## The maximum gap near the Fermi level of point defects in crystals that contain aluminium and the search for a prescribed value

The aim is to identify, among 9 point defects in crystals that contain aluminium, one with a maximum gap near the Fermi level of 0.7 eV within 0.1 eV. The candidates are calculated one after the other with PBEsol in the unnamed plane-wave code. From earlier calculations, the distance to the site's neighbours is known for each of the candidates. The table below gives these values.

```
candidate    crystal structure                                           defect  mean distance to neighbours (Å)
YAlAsP                    Pmm2                        S-doped, cell of 32 atoms                           2.5838
Al4Ga4As5P3                 Pm                       Ge-doped, cell of 32 atoms                           2.4425
AlPO4                      I-4                       Ga-doped, cell of 30 atoms                           1.8215
Sr2NbAlO6                Fm-3m                       Ge-doped, cell of 40 atoms                           1.8854
AlAgO2                    R-3m                       Sn-doped, cell of 28 atoms                           2.0644
AlAgS2                    P3m1                                         2.78% Te                           2.6071
Al4As3P                   Amm2                       Te-doped, cell of 64 atoms                           2.6940
AlHO2                     Pa-3                        P-doped, cell of 32 atoms                           1.7293
AlIn3P4                  P-42m  25% Se, −2.4% biaxial strain in the (001) plane                           2.6537
```

Earlier results for point defects in crystals that contain aluminium show that those with a larger distance to the site's neighbours mostly have a smaller maximum gap near the Fermi level. This is used to guide the choice of candidates.

The calculation is first performed for Ge-doped Sr2NbAlO6, yielding a maximum gap near the Fermi level of 3.1 eV.

A crystal with a larger distance to the site's neighbours is needed because the last value is too high. The choice falls on Ge-doped Al4Ga4As5P3 (distance to the site's neighbours 2.4425 Å), which gives 0.7 eV.

The result lies within the tolerance of the target, so this is the crystal that was looked for, and the search is concluded after two runs.